The question was at which share of Si replaced by Al HfTi7Si8 (Pm) would have a distance to the site's neighbours of 2.6136 Å, to within 0.0080 Å. Calculations with PET-MAD-S 1.6 in UPET 0.3.1 were used to answer it. For this question, the available settings were 0, 3.12, 6.25 and 12.5 %, and each run used one of these values.

The first setting tried was 6.25 %, and the result was 2.6415 Å.

The value was above the target. Since one run could not show the direction, a second run was made at 0 %, which gave 2.5961 Å.

A linear estimate from the last two runs put the target at about 2.4 %. The closest setting available was 3.12 %, and the run there gave 2.6376 Å.

The search ended without a suitable setting. The target of 2.6136 Å lay between the results for 0 % and 3.12 %, which are neighbouring settings, but neither result was within the tolerance. The closer one was 0 %, with 2.5961 Å, and a straight line between the two results reached the target at about 1.3 %.